At which shear strain between [100] and [001] does the mean nearest-neighbour distance of KSnO3 (P4mm) reach 2.149 Å, within 0.001 Å? r2SCAN calculations in VASP answer this. The set of possible settings consists of 0, +1.8, +3.6 and +5.4 % and nothing in between.

We start at +3.6 % and obtain 2.145 Å. The result lies below the target. To find the direction, we run at 0 %, which yields 2.153 Å.

The last two runs, joined by a straight line, reach the target near +1.8 %. The run at +1.8 %, the nearest setting, returns 2.149 Å. The result meets the target 2.149 Å within the tolerance, and we stop here after three runs.